Sought is the biaxial strain in the (100) plane at which BaZrS3 (Pnma) has a minimum direct gap of 0.687 eV, within 0.007 eV. Calculations with PBEsol in VASP 6.6.1 are used. Only 0, +1, +2 and +3 % are supported as settings for new runs.

A first run is made at 0 %, giving 0.592 eV. The opening run at the outermost setting gave too low a value. The search was accordingly continued on the only side left, with +2 %, for which 0.686 eV was obtained. With this, 0.687 eV is matched within the tolerance after two runs, and the search is closed.